Locating a prescribed minimum direct gap among crystals of three elements

We seek, among 8 crystals of three elements, one whose minimum direct gap is 1.52 eV within 0.10 eV, calculating the minimum direct gap of one candidate at a time with LDA in CP2K.

Formation energy of the candidates, from earlier calculations:

| candidate | formation energy (eV/atom) |
|---|---|
| GaAl3N4 (P3m1) | -1.53 |
| B4PN3 (P-6m2) | -0.47 |
| CrMoS4 (P-6m2) | -1.01 |
| BiOF (P4/nmm) | -1.87 |
| MgZn2Se3 (P3m1) | -0.83 |
| GaInSe2 (P-3m1) | -0.50 |
| AlPS4 (P-42c) | -0.70 |
| CsKSe (half-Heusler) | -1.08 |

The choice is guided by earlier results for crystals of three elements, in which those with a higher formation energy mostly have a smaller minimum direct gap.

1. First candidate: B4PN3, with a minimum direct gap of 0.35 eV.
2. Below the target, so the choice moves to a lower formation energy. CrMoS4 (-1.01 eV/atom) gives 0.76 eV.
3. Too low, so a crystal with a lower formation energy is next: GaAl3N4, with formation energy -1.53 eV/atom. It gives 3.55 eV.
4. Linear estimate from the last two results: formation energy about -1.15 eV/atom. Closest remaining candidate: CsKSe, at -1.08 eV/atom. Result: 2.37 eV.

No crystal found. The formation energy sought lies between -1.08 eV/atom and -1.01 eV/atom, as follows from the results so far and the rule guiding the search. None of the remaining untried candidates has a formation energy there. Closest value: 0.76 eV, for CrMoS4.